The aim is to find, among 13 crystals of four elements, one with a formation energy of -3.23 eV/atom (tolerance 0.10 eV/atom). Candidates are calculated one by one using r2SCAN in VASP 6.6.1.

The candidates and their volumes per atom, as obtained in earlier calculations, are as follows:

| candidate | volume per atom (Å³) |
|---|---|
| Cs2AgBiI6 (Fm-3m) | 44.763 |
| Si3Ge3PbC (R3m) | 20.054 |
| LuHfNO2 (Pmma) | 13.344 |
| Ba2Au2CS (P-6m2) | 23.873 |
| Zr2AlRh4Sb (R-3m) | 16.540 |
| Hf3SiCN3 (P4mm) | 11.494 |
| ZrHfV2O8 (P422) | 10.341 |
| MgSnBiP (I2_12_12_1) | 30.325 |
| Zn2AgBO4 (I-42m) | 10.430 |
| YSc2AlN4 (C2/m) | 11.590 |
| BaHfSb2O8 (P-3m1) | 17.803 |
| Al3Ga2InP6 (Pm) | 21.200 |
| Ge2SnTe2Se (Cm) | 28.331 |

Earlier work on crystals of four elements suggests that their volumes per atom and formation energies mostly rise together, a larger volume per atom going with a higher formation energy. That guided the selection here.

The search begins with Ba2Au2CS, whose formation energy comes out at -0.32 eV/atom. The value is above the target, so ZrHfV2O8 is chosen for its smaller volume per atom of 10.341 Å³. Its result is -3.22 eV/atom. The result for ZrHfV2O8, -3.22 eV/atom, satisfies the target, and the search ends after two runs.